**Pressure required for a target density in W4TeSe4S3 (P3m1)**

Target: a density of 8.92 g/cm³ for W4TeSe4S3 (P3m1), within 0.02 g/cm³. Variable: pressure. Method: r2SCAN+D3(BJ) in GPAW. Runs are available only at 0, 0.5, 1, 1.5 and 2 GPa.

Run 1 at 2 GPa yields 9.15 g/cm³. Current result: too high. Because pressure raises the density, the search moves to 1.5 GPa. Result: 9.08 g/cm³. By a linear estimate the target lies at about 0.36 GPa. The next run is at the nearest available setting, 0.5 GPa: 8.91 g/cm³. This is within tolerance. The search ends.

The table gives every run in chronological order.

```
pressure (GPa)  density (g/cm³)
2                          9.15
1.5                        9.08
0.5                        8.91
```